Among 11 point defects in crystals that contain zirconium, the one with a gap between filled and empty levels of 1.526 eV, within 0.100 eV, was sought. The gap between filled and empty levels was calculated for one candidate at a time with HSE06 in the unnamed plane-wave code. The distance to the site's neighbours of each candidate, as known from earlier calculations, is listed in the following table.

| candidate | crystal structure | defect | mean distance to neighbours (Å) |
|---|---|---|---|
| Zr3TiO8 | P-43m | Hf-doped, cell of 48 atoms | 1.9941 |
| ScZrAgSe4 | Imma | Lu-doped, cell of 28 atoms | 2.8063 |
| Zr2Te3Se | – | Nb-doped, sheet, cell of 36 atoms | 2.8233 |
| ZrSiO4 | I4_1/amd | As-doped, cell of 48 atoms | 2.1332 |
| LiZrAlPd | F-43m | Na-doped, cell of 32 atoms | 2.8020 |
| ZrO2 | P2_1/c | V-doped, cell of 24 atoms | 2.1232 |
| SrZrO3 | Pnma | P-doped, cell of 40 atoms | 2.4684 |
| ZrZnN2 | P3m1 | Si-doped, cell of 36 atoms | 2.5144 |
| BaZrO3 | cubic perovskite | 4.17% P | 2.4379 |
| Ba2ZrO4 | I4/mmm | S-doped, cell of 35 atoms | 2.4777 |
| ScZrAgS4 | Imma | O-doped, cell of 28 atoms | 2.3458 |

In the search, use was made of the tendency, seen in earlier results for point defects in crystals that contain zirconium, of a larger distance to the site's neighbours to go mostly with a smaller gap between filled and empty levels.

A value of 1.061 eV was obtained for the first candidate, Na-doped LiZrAlPd. Too low a result led to the choice of a crystal with a smaller distance to the site's neighbours, namely Si-doped ZrZnN2 (2.5144 Å), which yielded 0.966 eV. For Si-doped ZrZnN2, the value departed from the target, showing that the distance to the site's neighbours is not all that matters. The search went on. A crystal with a smaller distance to the site's neighbours was needed after this low value, and BaZrO3 with 4.17% P, at 2.4379 Å, was calculated, giving 1.292 eV. According to a linear estimate, a distance to the site's neighbours of about 2.3830 Å is required. The nearest candidate left is O-doped ScZrAgS4, at 2.3458 Å, which gave 1.480 eV. Since the result corresponds to the target of 1.526 eV, this crystal was taken as the one sought.